# Share of Ni replaced by Pd required for a given volume per atom of FeNiB2 (Pmn2_1)

The question is which share of Ni replaced by Pd gives FeNiB2 (Pmn2_1) a volume per atom of 8.265 Å³, allowing 0.070 Å³. It is settled by MACE-MPA-0 calculations in MACE 0.3.16. Calculations are available only at the following settings: 0, 25, 75 and 100 %.

At 75 %, the starting point, the result is 8.927 Å³. Too high, and with only one point the trend is unknown. A run at 0 % gives 7.911 Å³. On a straight line through the previous two results the target falls at about 26 %. Running at 25 %, the nearest setting, gives 8.236 Å³. That result meets the target of 8.265 Å³ within the tolerance, so no further runs are needed.